A target lattice parameter c among crystals of space group I-4m2 that contain arsenic

Which of 9 crystals of space group I-4m2 that contain arsenic has a lattice parameter c of 17.868 Å, within 0.050 Å? We calculate the lattice parameter c for one candidate at a time, with rSCAN in GPAW.

For all candidates the mean atomic mass is known in advance. Here it is:

| candidate | mean atomic mass (u) |
|---|---|
| AlGa2As3 | 65.2 |
| AlB2As3 | 45.6 |
| Al2InSbAs2 | 73.4 |
| Ga3Sb2As | 87.9 |
| AlGa2SbAs2 | 73.0 |
| AlGa2As2P | 57.9 |
| AlIn2As3 | 80.2 |
| Ga3AsP2 | 57.7 |
| GaIn2As3 | 87.4 |

We draw on earlier results for crystals of space group I-4m2 that contain arsenic. In these, a higher mean atomic mass mostly means a larger lattice parameter c. That steers the choice.

Candidate one is AlB2As3. The calculation gives 15.660 Å.

Below the target. Next comes GaIn2As3, with a higher mean atomic mass of 87.4 u. It gives 17.930 Å.

Above the target. Next comes AlIn2As3, with a lower mean atomic mass of 80.2 u. It gives 17.872 Å.

This crystal fits the target of 17.868 Å. We end the search here.